The task is to find the biaxial strain in the (0001) plane at which Ga4SeS3 (P3m1) has a band gap of 1.852 eV, to within 0.010 eV. Calculations with r2SCAN+D3(BJ), performed in GPAW 26.7.0, provide the answer. Calculations can be carried out only at the following settings: -2.4, -1.6, -0.8 and 0 %.

The first run, at −2.4 %, gives 2.006 eV. An initial value above the target, obtained at the limit of the range, left settings on only one side to try. Next was −0.8 %: 1.859 eV. Since this is within the tolerance, the search is complete.